At which biaxial strain in the (11-20) plane does the density of MnZnSe2 (P3m1) reach 4.699 g/cm³, within 0.005 g/cm³? We answer this with MACE-MPA-0 calculations in MACE. Runs are only possible at the settings -2.4, -1.6, -0.8 and 0 %.

The search begins at 0 %, with a result of 4.631 g/cm³.

Stretching a crystal usually lowers its density. With the value so far too low, the search continues at -1.6 %, which yields 4.700 g/cm³.

This is within the tolerance, so the search ends.

Between the runs, exactly 4.699 g/cm³ corresponds to about -1.577 %.